## Finding a crystal with a given band gap among crystals that contain tellurium

Among 12 crystals that contain tellurium, one with a band gap of 1.0 eV to within 0.1 eV was sought. Candidates were calculated one at a time with G0W0@PBE in ABINIT. Structural relaxation had been carried out separately with r2SCAN, prior to the calculations reported here. The table that follows gives the mean atomic mass of each candidate, known in advance.

| candidate | mean atomic mass (u) |
|---|---|
| MgTe (wurtzite) | 75.95 |
| HgTe (P3_221) | 164.09 |
| K2Te (antifluorite) | 68.60 |
| HfSnTe2Se2 (C2) | 118.39 |
| CsAu3Te2 (P-3m1) | 163.17 |
| Li2Te (antifluorite) | 47.16 |
| Rb2Te (antifluorite) | 99.51 |
| HgTe (P3_121) | 164.09 |
| CdTe (zinc blende) | 120.00 |
| ZnTe (zinc blende) | 96.49 |
| MgSnTeSe (P3m1) | 87.40 |
| Sn2TeS3 (C2) | 76.87 |

Since, for crystals that contain tellurium, a higher mean atomic mass has mostly been found together with a smaller band gap, this trend served as a guide for the choice.

First in line is CsAu3Te2, yielding 2.7 eV. As the value is above the target, HgTe (P3_221) is chosen next for its higher mean atomic mass of 164.09 u, and it gives 1.0 eV. Because this result lies within the tolerance, this crystal is the one sought, identified after two runs.